Among 11 films with (11-20) faces that contain selenium, we seek one with an ionisation energy of 5.836 eV (within 0.060 eV). Candidates are calculated singly, with PBEsol in VASP, until one meets this.

Earlier calculations give the mean nearest-neighbour distance for every candidate, as set out in the following table.

| candidate | crystal structure | film | mean nearest-neighbour distance (Å) |
|---|---|---|---|
| MgSnPbSe3(11-20) | P3m1 | 8.3 Å | 2.69 |
| Zn3SeS2(11-20) | R3m | 7.7 Å | 2.29 |
| Cd4HgSe4S(11-20) | R3m | 4.3 Å | 2.53 |
| CdSe(11-20) | wurtzite | 6.4 Å | 2.59 |
| NaNbSe2(11-20) | P6_3/mmc | 7.0 Å | 2.61 |
| Zn2SeS(11-20) | R3m | 5.8 Å | 2.30 |
| Mg2SeS(11-20) | R-3m | 9.4 Å | 2.55 |
| MgZn3Se2S2(11-20) | P3m1 | 7.8 Å | 2.34 |
| MgCdSe2(11-20) | P3m1 | 10.7 Å | 2.56 |
| TlBiTeSe(11-20) | R3m | 8.7 Å | 2.86 |
| Cd2TeSe(11-20) | R3m | 11.1 Å | 2.65 |

Earlier results for films with (11-20) faces that contain selenium show that those with a larger mean nearest-neighbour distance mostly have a lower ionisation energy. This guides the choice of the next candidate. First, MgCdSe2(11-20) is calculated, giving 5.921 eV. Since the value exceeds the target, the next candidate should have a larger mean nearest-neighbour distance. This is NaNbSe2(11-20), at 2.61 Å, which yields 3.482 eV. The result is below the target. We therefore move to a smaller mean nearest-neighbour distance and take CdSe(11-20) (2.59 Å), which gives 5.850 eV. That matches the target, 5.836 eV, and the search ends here.